VASP calculations with PBEsol guide the search. The target is a volume per atom of 11.974 Å³ for Zr5Hf2CN6 (Cm), within 0.040 Å³. We vary the biaxial strain in the (001) plane. Only a fixed set of settings is available: -2.4, -1.2, 0, +1.2 and +2.4 %.

We begin with -2.4 %. This gives 11.452 Å³.

Here stretching a crystal usually gives it more volume. Our result is too low, so -1.2 % is the sensible next step. It yields 11.631 Å³.

The last two runs give a linear estimate of about +1.1 %. We choose +1.2 %, the closest setting, and find 11.995 Å³.

We are within the tolerance now, and the search stops after three runs.

Each run from the steps above has one row in the table. The rows follow the order of the runs.

```
strain (%)  volume per atom (Å³)
-2.4                      11.452
-1.2                      11.631
1.2                       11.995
```